Which of 14 crystals of three elements has a density of 3.130 g/cm³, to within 0.200 g/cm³? We calculate the density with SevenNet-0+D3(BJ) in SevenNet, one candidate at a time.

For every candidate the mean atomic mass is known beforehand, and we list it below.

```json
[
  {"candidate": "LuTaO4", "structure": "P2_1", "mean atomic mass (u)": 70},
  {"candidate": "BiSbTe3", "structure": "Cm", "mean atomic mass (u)": 143},
  {"candidate": "SbSI", "structure": "Pnma", "mean atomic mass (u)": 94},
  {"candidate": "MgZn2O3", "structure": "P2/m", "mean atomic mass (u)": 34},
  {"candidate": "SiGeO4", "structure": "C2", "mean atomic mass (u)": 27},
  {"candidate": "LiBiO3", "structure": "R-3c", "mean atomic mass (u)": 53},
  {"candidate": "Al5Ga3N8", "structure": "P1", "mean atomic mass (u)": 29},
  {"candidate": "Ga4Sb3P", "structure": "P-4m2", "mean atomic mass (u)": 84},
  {"candidate": "LiInO2", "structure": "P4_12_12", "mean atomic mass (u)": 38},
  {"candidate": "YAlO3", "structure": "R-3c", "mean atomic mass (u)": 33},
  {"candidate": "GaInP2", "structure": "Pmc2_1", "mean atomic mass (u)": 62},
  {"candidate": "Li2Si2O5", "structure": "Ccc2", "mean atomic mass (u)": 17},
  {"candidate": "TiSi3O8", "structure": "R-3m", "mean atomic mass (u)": 22},
  {"candidate": "MoTeS", "structure": "R3m", "mean atomic mass (u)": 85}
]
```

To choose the next candidate, we use a trend seen in earlier results for crystals of three elements: where the mean atomic mass is higher, the density is mostly higher as well. We begin with YAlO3, for which the calculation gives 5.342 g/cm³. The result is above the target. We therefore try Li2Si2O5, with a lower mean atomic mass of 17 u, and obtain 2.439 g/cm³. The last two results, joined by a straight line, reach the target at a mean atomic mass of roughly 21 u. TiSi3O8, with 22 u, is the nearest candidate left, and its result is 1.908 g/cm³. Contrary to the rule of thumb, TiSi3O8 took us further from the target. The mean atomic mass is evidently not the only factor, so we carry on. Since we are below the target, we choose a crystal with a higher mean atomic mass. Al5Ga3N8, at 29 u, gives 4.385 g/cm³. The value lies above the target. Moving to a lower mean atomic mass, we calculate SiGeO4, whose mean atomic mass is 27 u, and get 3.006 g/cm³. This is the crystal we were looking for, and the search ends here after five runs.